### Screening crystals that contain mercury by elastic constant C12

The aim is to find, among 11 crystals that contain mercury, one with an elastic constant C12 of 17.75 GPa, within 3.00 GPa. Candidates are calculated one by one with PBE in CP2K.

The formation energy of every candidate is known from earlier calculations:

| candidate | structure | formation energy (eV/atom) |
|---|---|---|
| GaInHgTe4 | I-4 | -0.42 |
| Li6HgCl8 | Fm-3m | -1.61 |
| ZrHg3 | Cu3Au type | -0.08 |
| CdHgSeS | P3m1 | -0.42 |
| HgPt | P4/mmm | 0.06 |
| HgPbSe2 | R-3m | -0.29 |
| CdHg2Te2Se | P3m1 | -0.29 |
| SrHgTe2 | R-3m | -0.81 |
| ZnHgS2 | P3m1 | -0.48 |
| TaHg3 | Cu3Au type | 0.44 |
| HgSiPN | P3m1 | 0.14 |

Within crystals that contain mercury, earlier results indicate that the elastic constant C12 is mostly higher where the formation energy is higher. This guides which candidate comes next. Candidate one is HgPt, at 102.86 GPa. Too high, so the search moves to a lower formation energy and takes Li6HgCl8 (-1.61 eV/atom), which yields 19.77 GPa. This crystal is the one sought, and the search ends.